## Controlling the volume per atom of W3MoTe6Se2 (Pm) with the biaxial strain in the (001) plane: a worked exercise

We want the biaxial strain in the (001) plane at which W3MoTe6Se2 (Pm) has a volume per atom of 23.283 Å³. A deviation of up to 0.060 Å³ is acceptable. The calculations use rev-vdW-DF2 in VASP 6.6.1. The calculations are limited to the settings -4.5, -3, -1.5 and 0 %.

Start with a run at 0 %. This gives 24.524 Å³.

The value so far is too high. We know that stretching a crystal usually gives it more volume. This tells us which side to search. The next setting is -1.5 %, and it gives 24.173 Å³.

A straight line through the last two runs reaches the target at about -5.3 %. The nearest available setting is -4.5 %. It gives 23.325 Å³.

This lies within the tolerance, so we are done.